At what strain along [001] under uniaxial stress does the uniaxial stress of MoSiGe (I4mm) reach 2.523 GPa, to within 0.500 GPa? We answer this with MACE-MPA-0 calculations in MACE. Calculations are available only at -1.5, -0.75, +0.75 and +1.5 %, so the answer has to be one of these settings.

The search opens with a run at -1.5 %, which gives -5.332 GPa. Because more stretching needs more tensile stress and the current value is too low, the search moves to +0.75 %. The result there is 2.544 GPa. Since this is within the tolerance of the target value, the search is complete after two runs. For the record, interpolating between the runs gives about +0.744 % as the setting for exactly 2.523 GPa.